Our task is to find, among 8 crystals that contain aluminium, a crystal with a shear modulus of 35.2 GPa, within 2.0 GPa. Each candidate gets its own PET-OMAD-S calculation in UPET 0.3.1. The table below collects the mean nearest-neighbour distance of each candidate, as earlier calculations give it.

```
candidate	structure	mean nearest-neighbour distance (Å)
AlGa4As5	R3m	2.45
AlPt	P2_13	2.59
ScAl2GaN4	P3m1	1.93
Al3GaSb2As2	Fmm2	2.53
Al8SbAsP6	R3m	2.39
AlInTe3	R-3	2.80
AlGaInB5N8	Pm	1.63
Al3GaInSb5	Cm	2.67
```

Here the mean nearest-neighbour distance helps us. For crystals that contain aluminium, earlier results show that a larger mean nearest-neighbour distance mostly means a lower shear modulus, so we pick candidates accordingly.

1. We start with AlGaInB5N8, and its shear modulus comes out at 106.7 GPa.
2. That is too high, so we pick a crystal with a larger mean nearest-neighbour distance: Al3GaSb2As2, at 2.53 Å, which gives 32.3 GPa.
3. Fitting a straight line to the last two results, we land at a mean nearest-neighbour distance of roughly 2.49 Å. Among those left, AlGa4As5 is closest with 2.45 Å, and it gives 37.0 GPa.

That matches what we want, so this crystal is our answer.